A target surface energy among films with (10-10) faces

The search asks which of 11 films with (10-10) faces has a surface energy of 0.812 J/m², within 0.090 J/m². The surface energy is calculated with PBE in CP2K 2026.2, one candidate at a time.

The following table lists the candidates together with their mean nearest-neighbour distance, which earlier calculations had already provided.

| candidate | crystal structure | film | mean nearest-neighbour distance (Å) |
|---|---|---|---|
| Al(10-10) | hcp | 14.8 Å | 2.836 |
| TaN(10-10) | P-62m | 16.6 Å | 2.082 |
| HfN(10-10) | NiAs type | 8.2 Å | 2.209 |
| YSc2N3(10-10) | P-3m1 | 8.5 Å | 2.108 |
| NbN(10-10) | NiAs type | 12.8 Å | 2.186 |
| Pt(10-10) | hcp | 9.6 Å | 2.739 |
| ZrTi2(10-10) | P6/mmm | 12.1 Å | 2.763 |
| NiSb(10-10) | NiAs type | 6.9 Å | 2.550 |
| PtPb(10-10) | NiAs type | 3.8 Å | 2.829 |
| HgSe(10-10) | P3_221 | 8.7 Å | 2.540 |
| InP(10-10) | wurtzite | 10.8 Å | 2.545 |

Earlier results for films with (10-10) faces show that those with a larger mean nearest-neighbour distance mostly have a lower surface energy, and this guided the choice of candidates.

Calculating TaN(10-10) first yields a surface energy of 2.745 J/m².

Since the value lies above the target, the search moves to a larger mean nearest-neighbour distance and takes Pt(10-10) (2.739 Å), which yields 1.250 J/m².

Being above the target, this calls for a larger mean nearest-neighbour distance. The next candidate is therefore Al(10-10), whose mean nearest-neighbour distance of 2.836 Å leads to 0.842 J/m².

This crystal is the one that was looked for, and the search stopped here.